We search 11 films that contain gadolinium for a maximum atomic spin moment of 6.763 μB, within 0.002 μB, running PBEsol in VASP 6.6.1 on a single candidate at each step.

For each candidate, earlier calculations supply the mean nearest-neighbour distance, shown in the table that follows.

<table>
<tr><th>candidate</th><th>crystal structure</th><th>film</th><th>mean nearest-neighbour distance (Å)</th></tr>
<tr><td>KGdS2(11-20)</td><td>R-3m</td><td>4.0 Å</td><td>2.720</td></tr>
<tr><td>GdZr2P3(001)</td><td>–</td><td>8 Å, Zr at the surface</td><td>2.643</td></tr>
<tr><td>LiGd(110)</td><td>CsCl type</td><td>5.2 Å</td><td>3.208</td></tr>
<tr><td>Gd2BiO2(101)</td><td>I4/mmm</td><td>7.4 Å</td><td>2.396</td></tr>
<tr><td>GdYN2(110)</td><td>P4/mmm</td><td>9.8 Å</td><td>2.335</td></tr>
<tr><td>Gd2SeO2(0001)</td><td>–</td><td>12 Å, Se at the surface</td><td>2.458</td></tr>
<tr><td>NaGdSeS(11-20)</td><td>R3m</td><td>4.1 Å</td><td>2.642</td></tr>
<tr><td>GdC2(110)</td><td>I4/mmm</td><td>10.4 Å</td><td>1.688</td></tr>
<tr><td>GdAl3Cu(100)</td><td>I4mm</td><td>4.1 Å</td><td>2.556</td></tr>
<tr><td>GdP(001)</td><td>rock salt</td><td>8.5 Å</td><td>2.792</td></tr>
<tr><td>GdPd3(111)</td><td>Cu3Au type</td><td>9.4 Å</td><td>2.819</td></tr>
</table>

For films that contain gadolinium, earlier results indicate that the mean nearest-neighbour distance and the maximum atomic spin moment mostly rise together. The search therefore picks candidates by their mean nearest-neighbour distance.

The first candidate is GdAl3Cu(100), with a maximum atomic spin moment of 6.824 μB. Since the value is too high, the next choice is Gd2BiO2(101), with a smaller mean nearest-neighbour distance of 2.396 Å. The calculation returns 6.762 μB. This meets the target of 6.763 μB, and the search stops after two runs.